Matching a required mean nearest-neighbour distance among crystals of space group Pmmn

Calculations with PBE in VASP, made for one candidate at a time, are to find which of 14 crystals of space group Pmmn has a mean nearest-neighbour distance of 2.913 Å, within 0.040 Å.

The following table gives the known mean atomic mass of every candidate.

| candidate | mean atomic mass (u) |
|---|---|
| Nb2O5 | 38.0 |
| PdRh | 104.7 |
| RhRu3 | 101.5 |
| TiTa | 114.4 |
| ZrTiGe2 | 71.1 |
| MgZn | 44.8 |
| ZrTiSi2 | 48.8 |
| ZrTiC2 | 40.8 |
| HfNbO4 | 55.9 |
| CdPbTeS | 119.8 |
| Ag2BrF | 78.7 |
| CrNi3 | 57.0 |
| Ag3Sn | 110.6 |
| SnPbTeS | 121.4 |

Previous results for crystals of space group Pmmn show mean atomic mass and mean nearest-neighbour distance rising mostly together, those with a higher mean atomic mass having a larger mean nearest-neighbour distance. This guides the selection. ZrTiC2 is taken first, with a result of 2.232 Å. The value falls short of the target, so the search moves to a higher mean atomic mass, taking PdRh (104.7 u). Its result is 2.689 Å. Too low a result calls for a higher mean atomic mass. The choice falls on SnPbTeS, whose mean atomic mass is 121.4 u, and it gives 2.994 Å. A straight line through the last two results puts the target at a mean atomic mass of about 117.0 u. Among the crystals left, TiTa comes nearest, with 114.4 u, and it gives 2.777 Å. A linear estimate from the last two results places the target near a mean atomic mass of 118.8 u. The closest remaining candidate is CdPbTeS, at 119.8 u, which yields 2.898 Å. It is thus the crystal that was looked for.